The question was at which pressure the lattice parameter a of WTeS (R3m) would be 3.3114 Å, with a tolerance of 0.0020 Å. It was answered by runs with PET-MAD-S 1.6+D3(BJ) in UPET 0.3.1. At no setting other than 0, 0.5, 1 and 2 GPa was a run possible.

The search began at 0 GPa, where the calculation gave 3.3278 Å.
The value so far was too high. Since pressure usually shortens the lattice parameters, the next run used 0.5 GPa, which gave 3.3224 Å.
From the last two runs, a linear estimate placed the target at roughly 1.52 GPa. The nearest setting available was 2 GPa, which gave 3.3069 Å.
The results at 0.5 GPa and 2 GPa fell on either side of the target, so 1 GPa, between them, was chosen next. The result was 3.3171 Å.
No setting met the tolerance. The target of 3.3114 Å fell between the results for the neighbouring settings 1 GPa and 2 GPa, yet both missed it. 2 GPa came closest, at 3.3069 Å. Linear interpolation between the two placed the target at about 1.56 GPa.